Finding a target density among crystals that contain hydrogen

This section looks for a density of 4.658 g/cm³, within 0.200 g/cm³, among 12 crystals that contain hydrogen. We compute the density of each candidate separately, with PBEsol in VASP.

The table below gives the known mean atomic mass of each candidate.

\begin{tabular}{lrr}
\hline
candidate & structure & mean atomic mass (u) \\
\hline
NiH3 & P6\_3/mmc & 15.43 \\
ZrH & I-4m2 & 46.12 \\
CaSiH6 & P1 & 9.28 \\
H2CBr2 & C2/c & 34.77 \\
MgH2 & Pnnm & 8.77 \\
CaGeH6 & Fm-3m & 14.84 \\
BH8C2N & P-1 & 4.74 \\
NaHF2 & R-3m & 15.50 \\
BaAlGeH & P3m1 & 59.49 \\
HBr & Cmc2\_1 & 40.46 \\
GaCdH5 & P4/mmm & 26.74 \\
Ta2H & C222 & 120.97 \\
\hline
\end{tabular}

Earlier results for crystals that contain hydrogen show that those with a higher mean atomic mass mostly have a higher density. This guides the choice of candidate.

We start with MgH2. The calculated density is 1.454 g/cm³. This lies below the target. We therefore try H2CBr2, whose mean atomic mass is higher, at 34.77 u. Its result is 3.082 g/cm³. A straight line through the last two results puts the target at a mean atomic mass of about 59.94 u. Of the crystals left, BaAlGeH comes nearest, with 59.49 u. It gives 4.740 g/cm³. This meets the target of 4.658 g/cm³, so the search ends here.